## Finding the biaxial strain in the (111) plane that gives V3Si (Pm-3n) a chosen density of states near the Fermi level

The question is which biaxial strain in the (111) plane brings the density of states near the Fermi level of V3Si (Pm-3n) to 1.443 states/eV per atom, within 0.010 states/eV per atom. Calculations with AM05 in VASP answer it. The available settings are -3, -2, -1 and 0 %. No others can be run.

At 0 %, the first result is 1.507 states/eV per atom.

The first setting lay at the edge of the range. The resulting value was too high. The search could only continue in one direction. It continued with -1 %. The value there is 1.441 states/eV per atom.

This is close enough to 1.443 states/eV per atom. The search is complete.

By interpolation, the setting for exactly 1.443 states/eV per atom is about -0.97 %.